Our aim was to tune the share of As replaced by P until the refractive index of AlAs (zinc blende) came within 0.007 of 2.900. All runs were done in VASP with PBEsol. The calculations could be done at 0, 16.7, 66.7, 83.3 and 100 % only.

At 0 %, the result is 3.090. The value from the first run, at the extreme setting, was too high. With only one direction left to go, we moved on to 16.7 %. This run gave 3.054.

From a straight line through the last two runs we expect the target at about 88 %. The nearest setting is 83.3 %, giving 2.919. The linear estimate from the last two runs is about 93 %. We used 100 %, the nearest available setting, which gives 2.884. Neither 83.3 % nor 100 % gets within the tolerance of the target, even though 2.900 lies between their results and no setting lies between them. The best we have is 100 % at 2.884. Interpolating linearly gives an estimate of about 92 %.